Goal of this workflow: among 11 crystals that contain iridium, find one whose maximum zone-centre phonon frequency without LO shift is within 20.0 cm⁻¹ of 295.7 cm⁻¹. The candidates are calculated one at a time in SIESTA 5.4.2 at the vdW-DF-cx level.

The table below lists the mean nearest-neighbour distance of each candidate, taken from earlier calculations.

```
candidate          mean nearest-neighbour distance (Å)
MgIr2Ge (Heusler)                                2.652
MgIr2Si (Heusler)                                2.599
GaIr (CsCl type)                                 2.638
IrO2 (rutile)                                    1.955
KLuIrO4 (I4mm)                                   2.071
AlIr (CsCl type)                                 2.602
CuIr (P4/mmm)                                    2.639
CuIr (WC type)                                   2.644
RhIr (P4/mmm)                                    2.694
InCuAgIr (Pmmm)                                  2.747
TiIrO4 (Cmmm)                                    1.973
```

For crystals that contain iridium, earlier calculations suggest that as mean nearest-neighbour distance rises, maximum zone-centre phonon frequency without LO shift tends to fall. The choice of the next candidate follows this trend.

For TiIrO4, the first candidate, we get 776.3 cm⁻¹. The result is above the target. Next is AlIr, whose mean nearest-neighbour distance is larger at 2.602 Å, and it comes out at 299.3 cm⁻¹. Since the value is within the tolerance, this is the crystal the search was meant to find.